### Target band gap among crystals that contain tin

Target: band gap of 0.9 eV (tolerance 0.1 eV). Candidates: 10 crystals that contain tin. Method: PBE, the unnamed code, one candidate per run. The volume per atom of each candidate is known from earlier calculations:

```json
[
  {"candidate": "Y2GeSnO7", "structure": "Cm", "volume per atom (Å³)": 15.34},
  {"candidate": "GeSnC6", "structure": "P-42m", "volume per atom (Å³)": 9.58},
  {"candidate": "SrCaSn2O6", "structure": "Pmm2", "volume per atom (Å³)": 13.81},
  {"candidate": "AlAg6Sn", "structure": "Pmm2", "volume per atom (Å³)": 18.30},
  {"candidate": "SiSn3C4", "structure": "Amm2", "volume per atom (Å³)": 14.83},
  {"candidate": "Si3SnO8", "structure": "Pmmm", "volume per atom (Å³)": 9.20},
  {"candidate": "PdPtSn2", "structure": "P-3m1", "volume per atom (Å³)": 20.82},
  {"candidate": "NbSn3S8", "structure": "R-3m", "volume per atom (Å³)": 24.20},
  {"candidate": "NiAuSn8", "structure": "C222", "volume per atom (Å³)": 24.89},
  {"candidate": "Si20Sn3C", "structure": "P3m1", "volume per atom (Å³)": 20.93}
]
```

The choice of the next candidate follows a trend seen in earlier results for crystals that contain tin: a larger volume per atom mostly comes with a smaller band gap.

First calculated: Si20Sn3C, with a band gap of 0.0 eV. Below target. A candidate with a smaller volume per atom is taken: AlAg6Sn, volume per atom = 18.30 Å³, giving 0.0 eV. This is too low, so a crystal with a smaller volume per atom is next: SrCaSn2O6, with 13.81 Å³. It gives 1.1 eV. A straight line through the last two results puts the target at a volume per atom of about 14.63 Å³. Of the candidates left, SiSn3C4 comes nearest, at 14.83 Å³, and it gives 0.9 eV. Search complete: this crystal meets 0.9 eV.